The goal is a mean nearest-neighbour distance of 1.973 Å for HfTi3O8 (Immm), within 0.002 Å. We change the biaxial strain in the (001) plane and calculate the mean nearest-neighbour distance with PET-MAD-S 1.6, using UPET 0.3.1. Only the settings 0, +1.2, +2.4 and +3.6 % can be used for the runs.

At 0 %, the first run gives 1.962 Å. The value so far is too low. Since stretching a crystal usually moves its atoms apart, we move to +1.2 %. It gives 1.974 Å. This is close enough to 1.973 Å. We stop after two runs. An interpolation between the runs puts exactly 1.973 Å at about +1.10 %.